Target: a density of 8.92 g/cm³ for TiAlW (P-6m2), within 0.02 g/cm³. Variable: pressure. Method: RPBE in VASP 6.6.1. Runs are available only at 0, 2.5, 5 and 7.5 GPa.

The first run, at 0 GPa, gives 8.78 g/cm³. Current result: too low. Because pressure raises the density, the search moves to 5 GPa. Result: 9.05 g/cm³. By a linear estimate the target lies at about 2.6 GPa. The next run is at the nearest available setting, 2.5 GPa: 8.92 g/cm³. The target is 8.92 g/cm³, and this result is within tolerance. The search ends after three runs.

All runs described above are listed below in the order performed.

```
pressure (GPa)  density (g/cm³)
0                          8.78
5                          9.05
2.5                        8.92
```